### Adjusting the share of Ni replaced by Co to reach a target lattice parameter c in Ni3Pt (Cmmm)

Our goal is a lattice parameter c of 2.5764 Å for Ni3Pt (Cmmm), within 0.0020 Å, and the setting we can change is the share of Ni replaced by Co. We find it by running EAM calculations in LAMMPS. We cannot choose any setting we like here. The only ones we can run are 0, 16.7, 50, 83.3 and 100 %.

As a starting point we choose 0 %, and the calculation gives 2.5518 Å.

A value that is too low at an extreme setting narrows the search a good deal: only the settings on one side are left. Following this, we move on to 16.7 %. The calculation gives 2.5567 Å.

The last two runs define a straight line, and that line reaches the target near 84 %. The closest setting on offer is 83.3 %. It gives 2.5776 Å.

That result lies within the tolerance, and we can stop here. The search took three runs.